Target: a volume per atom of 17.0 Å³ for TiNiSn (half-Heusler), within 0.1 Å³. Setting: pressure. Method: PBEsol in CP2K 2026.2. Calculations are available only at 0, 2.5, 5 and 7.5 GPa.

Run one uses 5 GPa and gives 16.7 Å³. Because pressure lowers the volume per atom, a result that is too low points to 2.5 GPa. That setting gives 17.0 Å³. The target is reached within the tolerance. In total, two runs were made.